Using HSE03 in the unnamed plane-wave code, we go through 8 films that contain aluminium one by one, looking for an ionisation energy of 7.70 eV within 0.10 eV. Before these calculations, all structures were relaxed with PBEsol.

From earlier calculations, the band gap is already known for every candidate:

| candidate | crystal structure | film | band gap (eV) |
|---|---|---|---|
| ScAlGaN3(11-20) | P3m1 | 8.1 Å | 2.68 |
| AlGa4P5(11-20) | R3m | 3.9 Å | 2.44 |
| Li2VAlO4(100) | – | 10 Å, V at the surface | 2.65 |
| Li10V3Al5Co2O20(100) | – | 10 Å, Co at the surface | 0.38 |
| AlIn4As2P3(11-20) | R3m | 8.3 Å | 1.74 |
| TaAlO4(001) | C2/m | 6.1 Å | 5.76 |
| AlBiO3(11-20) | R-3 | 5.0 Å | 3.77 |
| AlInP2(010) | Pmc2_1 | 13.8 Å | 1.98 |

Among films that contain aluminium, a larger band gap has mostly gone with a higher ionisation energy in earlier results. We use that to guide the choice.

We start with AlInP2(010), which gives an ionisation energy of 5.72 eV.

Below the target. AlBiO3(11-20) has a larger band gap, 3.77 eV, and gives 6.67 eV.

A straight line through the last two results puts the target at a band gap of about 5.71 eV. Of the candidates left, TaAlO4(001) comes nearest (5.76 eV), and it gives 7.76 eV.

With that, the crystal we were after is found, after three runs.